Among 9 zinc-doped crystals, we want one with a substitution energy of 5.3 eV, accepting a deviation of up to 0.1 eV. The candidates are run one by one with MACE-MPA-0 in MACE 0.3.16. Earlier calculations already give the change in volume per atom for every candidate. These values are collected here.

| candidate | crystal structure | defect | change in volume (%) |
|---|---|---|---|
| Al3InN4 | P3m1 | Zn-doped, cell of 32 atoms | 1.05 |
| InAlN2 | R3m | Zn-doped, cell of 28 atoms | -1.72 |
| Al10WMo | P312 | Zn-doped, cell of 36 atoms | -0.29 |
| AuPt3 | Cmmm | Zn-doped, cell of 32 atoms | -0.85 |
| GaInSbP | R3m | Zn-doped, cell of 28 atoms | -1.14 |
| BN | wurtzite | Zn-doped, cell of 48 atoms | 4.29 |
| GaInSbAs | Pmm2 | Zn-doped, cell of 32 atoms | -0.39 |
| AlGaInAs3 | Pm | Zn-doped, cell of 24 atoms | 0.57 |
| AlGaSbAs | R3m | Zn-doped, cell of 28 atoms | 0.14 |

Within zinc-doped crystals, earlier results link a larger change in volume per atom to a higher substitution energy in most cases. This relation shapes the choice of candidates.

A first run for Zn-doped GaInSbP yields 0.0 eV.

This falls short of the target. A candidate with a larger change in volume per atom is needed, and Zn-doped BN, with a change in volume per atom of 4.29 %, gives 5.3 eV.

The result lies close enough to 5.3 eV, which makes this crystal the one we wanted. The search ended after two runs.